The task was to find a crystal with an electron affinity of 3.90 eV, within 0.04 eV, among 9 films with (11-20) faces. Calculations used revTPSS in VASP, one crystal after another. Before these calculations, the structures were relaxed with r2SCAN. The band gap of every candidate was already known from earlier calculations. Here they are.

```
candidate           crystal structure             film  band gap (eV)
AlGa2In2Sb5(11-20)                R3m            9.0 Å            0.8
MgSe(11-20)                  wurtzite           10.6 Å            3.2
Al4SbAsP2(11-20)                  R3m           10.1 Å            0.5
InSb(11-20)                  wurtzite            4.6 Å            1.5
Si3Ge2Sn(11-20)                  P3m1  8.1 Å, H-capped            1.2
Sn3Te2Se(11-20)                 P-3m1            8.7 Å            0.7
AgHF2(11-20)                     R-3m            9.2 Å            1.9
Al5SbAs3P(11-20)                  R3m            6.1 Å            0.2
AlP(11-20)                   wurtzite           15.4 Å            1.9
```

We relied on a trend seen in films with (11-20) faces. Where the band gap was larger, the electron affinity was mostly smaller. The next candidate was picked on that basis.

A first calculation on InSb(11-20) gave an electron affinity of 3.60 eV.

This was too low. We picked Si3Ge2Sn(11-20), with a smaller band gap of 1.2 eV. The result was 3.46 eV.

This time the rule of thumb failed. Si3Ge2Sn(11-20) was further from the target. So band gap was not all that counted, and we continued. Being too low, this pointed to a crystal with a smaller band gap. The choice was Al4SbAsP2(11-20), with 0.5 eV, and it gave 4.55 eV.

A linear estimate placed the target at a band gap of about 0.9 eV. Among the remaining crystals, AlGa2In2Sb5(11-20) was closest at 0.8 eV. It came out at 3.90 eV.

This crystal met the target of 3.90 eV. The search ended.